### Setting the density of states near the Fermi level of ZrTi5 (P-6m2) by strain along [11-20] under uniaxial stress

At what strain along [11-20] under uniaxial stress does the density of states near the Fermi level of ZrTi5 (P-6m2) reach 1.059 states/eV per atom, within 0.004 states/eV per atom? Calculations with PBEsol in Quantum ESPRESSO answer this. Runs are possible only at 0, +1, +2 and +3 %.

The first run, at 0 %, gives 1.014 states/eV per atom. The value from the first run is too low. That run used an extreme setting, so every remaining setting lies on one side. We try +1 % next and get 1.029 states/eV per atom.

A straight line through the last two runs reaches the target near +3.0 %. The nearest available setting is +3 %, which gives 1.097 states/eV per atom. A linear estimate from the last two points gives about +1.9 %. We run the closest available setting, +2 %, and get 1.056 states/eV per atom. That is within the tolerance, so no further run is needed. Total: four runs.